Goal of this workflow: a mean nearest-neighbour distance of 2.4547 Å (within 0.0040 Å) for YN (rock salt), reached by adjusting the share of Y replaced by Lu. Each run is a PBE calculation in VASP 6.6.1. You can choose from 0, 25, 50 and 100 %. Other settings cannot be run.

At 100 %, the first calculation comes out at 2.3763 Å. With the first run at the end of the range already too low, every remaining candidate lies on one side. The workflow picks 50 % and obtains 2.4153 Å. The direction is right and the step was too short. Going on to 25 %, we get 2.4340 Å. That moved in the right direction, though not far enough. The next run is at 0 %, further on, and gives 2.4522 Å. The result falls within the tolerance, which completes the search.